To see where the density of states near the Fermi level of Ti2PdPtSi4 (Pm) comes to 0.57 states/eV per atom within 0.01 states/eV per atom, I varied the biaxial strain in the (100) plane and calculated each case with rVV10 in VASP 6.6.1. The settings available to me are -3.6, -2.4, -1.2 and 0 %, and nothing in between.

The first calculation was at 0 %. It came out at 0.41 states/eV per atom. The value from my first run was too low, and that run had used the last setting available in that direction. That left one side only, so I tried −1.2 % and got 0.49 states/eV per atom. A linear estimate from the two latest runs gives about −2.4 %. The nearest available setting is −2.4 %, and there the result was 0.51 states/eV per atom. The last step went the right way but not far enough, so I went on to −3.6 %. It gave 0.57 states/eV per atom. Close enough to the target, so I stopped here.